## Locating the share of In replaced by Al at which Ga2In6Te3Se5 (Pm) reaches a target lattice parameter a

This section determines the share of In replaced by Al that gives Ga2In6Te3Se5 (Pm) a lattice parameter a of 7.02 Å, within 0.02 Å, from LDA calculations in SIESTA 5.4.2. The available settings are limited to 0, 16.7, 66.7, 83.3 and 100 %.

At 100 %, the first calculation yields 6.67 Å. Since the first run starts from the edge of the range and gives too low a value, the search can only move one way. The run with 83.3 % follows and gives 6.73 Å. A linear estimate from the last two runs places the target near 3 %. We run the closest available setting, 0 %, and obtain 7.03 Å. This value is within the tolerance, which ends the search.